This search looks for an electron affinity of 4.648 eV, within 0.090 eV, among 8 films with (001) faces that contain oxygen, calculating one candidate at a time with RPBE in SIESTA. Before these calculations, all structures had been relaxed with PBE.

Earlier calculations give the band gap of each candidate:

```
candidate     crystal structure    film  band gap (eV)
MgTi2O5(001)               Cmcm  10.1 Å            2.2
Ag2CO3(001)              P2_1/m  10.0 Å            1.2
MoPbO4(001)              I4_1/a  12.3 Å            2.8
SrZrO3(001)                Pnma  11.7 Å            3.7
ScAlO3(001)                C2/m  12.8 Å            3.8
HfO2(001)                P2_1/c   5.2 Å            4.4
HfSiO4(001)              I4_1/a   7.9 Å            4.6
ScTaO4(001)                P2/c   7.7 Å            3.0
```

The choice draws on earlier results for films with (001) faces that contain oxygen: there, a larger band gap usually comes with a smaller electron affinity.

Candidate one is ScAlO3(001), at 1.961 eV. Too low, so the search moves to a smaller band gap and takes Ag2CO3(001) (1.2 eV), which yields 4.646 eV. That matches the target of 4.648 eV, so this is the crystal sought. The search ends after two runs.